Target: maximum atomic spin moment of 1.3 μB, within 0.1 μB, among 11 crystals of two elements. Method TPSS, program VASP, one candidate per run. The calculations used structures previously relaxed with PBEsol. Earlier calculations give the density of states near the Fermi level of all candidates. They are collected in the following table.

```json
[
  {"candidate": "NiAg", "structure": "P4/mmm", "DOS within 0.2 eV of the Fermi level (states/eV per atom)": 1.093},
  {"candidate": "NiPd", "structure": "R-3m", "DOS within 0.2 eV of the Fermi level (states/eV per atom)": 1.331},
  {"candidate": "MnNi3", "structure": "Cu3Au type", "DOS within 0.2 eV of the Fermi level (states/eV per atom)": 0.883},
  {"candidate": "FePt3", "structure": "Cmmm", "DOS within 0.2 eV of the Fermi level (states/eV per atom)": 0.939},
  {"candidate": "Fe3Pt2", "structure": "I4/mmm", "DOS within 0.2 eV of the Fermi level (states/eV per atom)": 0.822},
  {"candidate": "CoPd", "structure": "WC type", "DOS within 0.2 eV of the Fermi level (states/eV per atom)": 0.978},
  {"candidate": "CoCu2", "structure": "CdI2 type", "DOS within 0.2 eV of the Fermi level (states/eV per atom)": 0.640},
  {"candidate": "Fe3Pd2", "structure": "I4/mmm", "DOS within 0.2 eV of the Fermi level (states/eV per atom)": 0.650},
  {"candidate": "CoRh", "structure": "WC type", "DOS within 0.2 eV of the Fermi level (states/eV per atom)": 1.070},
  {"candidate": "MnCu3", "structure": "Cmmm", "DOS within 0.2 eV of the Fermi level (states/eV per atom)": 0.457},
  {"candidate": "CoIr", "structure": "R-3m", "DOS within 0.2 eV of the Fermi level (states/eV per atom)": 1.314}
]
```

The selection was guided by earlier results for crystals of two elements, according to which those with a higher density of states near the Fermi level mostly have a smaller maximum atomic spin moment.

The first candidate is Fe3Pt2. Its maximum atomic spin moment comes out as 2.8 μB. This is too high, so a crystal with a higher density of states near the Fermi level is taken next: CoIr, with 1.314 states/eV per atom. It gives 1.4 μB. The crystal sought is therefore this one. No further candidates were examined.